For LuNi4Sn (F-43m), the question is which biaxial strain in the (001) plane brings the in-plane stress to 0.60 GPa, within 0.10 GPa. Runs with MACE-MPA-0 in MACE settle it. We are restricted to the settings -1, -0.5, +0.5 and +1 %, since these are the only ones for which calculations can be run.

Starting at +1 %, we find 1.16 GPa. It helps here to recall that more stretching needs more tensile stress. The value obtained so far is too high, so the next run uses +0.5 %, on the side this indicates, and yields 0.59 GPa. This is close enough to the target, and no further run is needed. Exactly 0.60 GPa would lie, by interpolation between the runs, at about +0.509 %.